At which biaxial strain in the (001) plane does the minimum direct gap of AlB2N3 (Cm) reach 3.87 eV, within 0.04 eV? MS2 calculations in VASP 6.6.1 are used to find out. The geometries come from a prior relaxation with rev-vdW-DF2. Calculations are available only at -2.4, -1.2, 0, +1.2 and +2.4 %.

We start at −1.2 % and obtain 4.09 eV. The value is too high, but a single point gives no direction. At −2.4 % the result is 4.32 eV.

The last two runs, joined by a straight line, point to about −0.1 %. At 0 %, the nearest setting available, the result is 3.86 eV. The tolerance is met, and the search concludes.